**Setting the biaxial strain in the (0001) plane to get the target volume per atom for Al6Ni (R-3m)**

I wanted to find the biaxial strain in the (0001) plane at which Al6Ni (R-3m) has a volume per atom of 14.58 Å³ (tolerance 0.03 Å³), so I ran VASP with PBEsol at several settings. Runs are possible only at -3.6, -2.4, -1.2 and 0 %.

I began with 0 %, which gave 15.05 Å³. The value so far was too high. Since stretching a crystal usually gives it more volume, I knew which side to go to, and the next run at -2.4 % gave 14.57 Å³. This meets the target of 14.58 Å³ within the tolerance, and I ended the search after two runs. Interpolating between the runs, exactly 14.58 Å³ would be reached at about -2.35 %.